**Finding the pressure that gives LiF (rock salt) a target minimum direct gap**

We want the pressure at which LiF (rock salt) has a minimum direct gap of 11.16 eV, give or take 0.03 eV. The runs below use r2SCAN in VASP. The settings available are 0, 1.5, 3, 4.5 and 6 GPa. No other values can be run.

Starting at 0 GPa, the run gives 10.62 eV. Since the opening run sat at an extreme of the available settings and fell short, there is only one direction left to go. The next choice is therefore 1.5 GPa, which gives 10.80 eV. A linear estimate from the last two runs says about 4.5 GPa. So the next run is at 4.5 GPa, the nearest available, giving 11.14 eV. That is within the tolerance, so the search stops here.